Calculations with LDA in GPAW locate the biaxial strain in the (0001) plane at which the band gap of HfS2 (CdI2 type) comes to 0.472 eV, accepting a deviation of 0.005 eV. We compute this quantity only at -1.5, -1, -0.5 and 0 %.

At 0 %, the calculation yields 0.578 eV. The search starts at one end of the range, where the value turns out too high. The remaining settings all lie on one side, and the run with −0.5 % returns 0.543 eV. A straight line through the last two runs reaches the target at about −1.51 %. The nearest available setting, −1.5 %, gives 0.471 eV. The result meets the tolerance, and no further runs are needed.